Finding the biaxial strain in the (001) plane at which Nb2Pd3S8 (Pbam) reaches a target band gap

The question is at which biaxial strain in the (001) plane the band gap of Nb2Pd3S8 (Pbam) reaches 0.565 eV, within 0.006 eV. We answer it with PBE calculations in Quantum ESPRESSO. The available runs are at -2.25, -1.5, -0.75 and 0 % only.

The first calculation is at -1.5 %, and it gives 0.602 eV. This is above the target, and one run is not enough to know which way to move. At 0 % the result is 0.675 eV.

Fit a straight line to the last two results and the target lands at roughly -2.26 %. At -2.25 %, the nearest setting, we get 0.565 eV. That lands within the tolerance around the target 0.565 eV, and we stop.

The table below lists every run described above, in the order they were made.

```
strain (%)  band gap (eV)
-1.5                0.602
0                   0.675
-2.25               0.565
```